We searched 17 crystals that contain scandium for a maximum zone-centre phonon frequency without LO shift of 1407.12 cm⁻¹ (within 20.00 cm⁻¹). The maximum zone-centre phonon frequency without LO shift of each candidate was computed in turn with PET-OMAD-S in UPET 0.3.1.

We start from the mean atomic mass, known in advance for all candidates:

| candidate | structure | mean atomic mass (u) |
|---|---|---|
| Sc3GaIn2N6 | C2/m | 43 |
| ScAlInN3 | P3m1 | 38 |
| YSc2AlN4 | Cm | 33 |
| ScB2C2 | P4/mbm | 18 |
| Li2ScTaS4 | P2/m | 46 |
| Sc4GaIn2N7 | I4mm | 41 |
| ScNbVMo | Pm | 71 |
| ScTiGa2 | Pmm2 | 58 |
| ScRh6C2S2 | Pm | 68 |
| ScAl2InN4 | I-4 | 34 |
| YSc6N7 | R-3m | 33 |
| Sc6InB2Sb | P4/mmm | 53 |
| YScIn2N4 | C2/m | 52 |
| Sc3NbN4 | Pm-3m | 35 |
| LuScIn2N4 | P2/m | 63 |
| YScInN3 | P-3m1 | 48 |
| YSc2Al3N6 | P3m1 | 29 |

Earlier results for crystals that contain scandium show that those with a higher mean atomic mass mostly have a lower maximum zone-centre phonon frequency without LO shift, and we use this to guide the choice among them.

Calculating ScTiGa2 first, we find a maximum zone-centre phonon frequency without LO shift of 279.45 cm⁻¹.

This is too low, so we turn to a crystal with a lower mean atomic mass: ScB2C2, whose mean atomic mass is 18 u. It gives 1411.51 cm⁻¹.

The result falls within the tolerance, so this is the crystal the search was after.